The question addressed was at what strain along [001] under uniaxial stress the volume per atom of Ni2PdPtGe4 (Pm) would be 15.246 Å³, with a tolerance of 0.007 Å³. It was answered by a series of MACE-MPA-0 calculations in MACE 0.3.16. No settings other than -3, -2, -1 and 0 % could be used for the runs.

The first run, at 0 %, gave 15.294 Å³. The current value was too high, and because stretching a crystal usually gives it more volume, the search turned to the side this implied. At -2 % the result was 15.198 Å³.

A linear estimate from the last two runs placed the target near -1.0 %. The run was made at the closest available setting, -1 %, and gave 15.246 Å³. As this was within the tolerance, the search stopped at that point.